For Ca3SnO (Pm-3m), we look for the biaxial strain in the (001) plane at which the in-plane stress equals 1.8 GPa within a tolerance of 0.2 GPa. The answer is found by running MACE-MPA-0+D3(BJ) calculations in MACE 0.3.16 at several settings. Because runs are possible only at -1.5, -0.75, +0.75 and +1.5 %, any setting outside this list lies beyond what the data set can address.

Starting at −0.75 %, the value obtained is −0.9 GPa. The result up to here was too low. Given that more stretching needs more tensile stress, the appropriate next setting was +0.75 %, and it gave 0.9 GPa.

From a straight line through the previous two points, the target should lie at about +1.50 %. The run at +1.5 %, the closest setting available, returns 1.7 GPa. That result lies close enough to the target of 1.8 GPa, and no further runs were needed.